### GeSnSe2S2 (single layer): setting the lattice parameter b by way of the share of Se replaced by Te

Here the task is to find which share of Se replaced by Te gives GeSnSe2S2 (single layer) a lattice parameter b of 12.66 Å, within 0.04 Å, and PET-MAD-S 1.6 calculations in UPET 0.3.1 do the work. Now, runs can be done at 0, 25, 50, 75 and 100 %, but not at any other setting.

Beginning at 0 %, the result is 12.59 Å. An extreme setting was tried first, and its value is too low. The search therefore moves to the remaining side, starting with 50 %, which yields 12.96 Å.

So the target lies between the results at 0 % and 50 %, and the next run goes at 25 %, in between. It gives 12.77 Å. Neither neighbouring setting does the job. The result for 0 % and the one for 25 % bracket the target of 12.66 Å, but both are outside the tolerance, so the search stops without a match. The nearer one is 0 %, at 12.59 Å, and interpolating linearly between them puts the target at about 10 %.